Here the mean nearest-neighbour distance of AgBr (rock salt) should come out at 2.8393 Å, within 0.0004 Å. The unknown is the biaxial strain in the (111) plane. We search for it with PBEsol runs in ABINIT. Runs are only possible at -1, -0.5, 0, +0.5 and +1 %.

To begin, we take 0 %. This yields 2.8372 Å. So far the value is too low. Since stretching a crystal usually moves its atoms apart, the search moves to +0.5 %. The result is 2.8393 Å. The result falls within the tolerance. No further runs are needed.